## Selecting from crystals of space group I4mm by Fermi velocity

Target: Fermi velocity of 3.64 ×10⁵ m/s ± 0.20 ×10⁵ m/s among 14 crystals of space group I4mm. Candidates are calculated one by one with PBE in VASP.

Earlier calculations give the volume per atom of each candidate:

\begin{tabular}{lr}
\hline
candidate & volume per atom (Å³) \\
\hline
TiAlRu & 14.88 \\
CoCuRu & 12.25 \\
WSiGe & 14.55 \\
TiAlIr & 15.12 \\
AlNiAg & 14.18 \\
TaSiGe & 15.61 \\
AlCoCu & 11.98 \\
CoNiPt & 12.66 \\
SnP & 22.73 \\
TiAlAg & 16.58 \\
VWSi & 14.02 \\
CoCuPt & 13.04 \\
TaWMo & 16.55 \\
AlCoNi & 11.62 \\
\hline
\end{tabular}

The choice of candidates follows a trend seen earlier for crystals of space group I4mm. Those with a larger volume per atom mostly have a higher Fermi velocity.

Starting with CoCuRu: 2.86 ×10⁵ m/s.

The result is too low. Moving to a larger volume per atom, CoCuPt at 13.04 Å³ gives 3.26 ×10⁵ m/s.

Drawing a straight line through the last two results gives about 13.79 Å³ for the volume per atom. Of those left, VWSi (14.02 Å³) is nearest: 3.64 ×10⁵ m/s.

This crystal is the one that was looked for, and the search ends.